At which strain along [110] under uniaxial stress does CdSn3Pb2Te6 (P4/mmm) attain a volume per atom of 31.271 Å³ within 0.030 Å³? I address this question with PBEsol in GPAW 26.7.0. Calculations were feasible at -1, -0.5, 0, +0.5 and +1 % and at no other setting.

I begin at 0 %, where I find 31.007 Å³. At this point my result was too low. It is known that stretching a crystal usually gives it more volume, so the next setting I chose was +0.5 %, and it yielded 31.151 Å³.

From a linear estimate based on the last two runs, I expect the target near +0.92 %. I run the closest available setting, +1 %, and obtain 31.289 Å³. The result agrees with 31.271 Å³ within the tolerance, which concluded the search. In total I made three runs.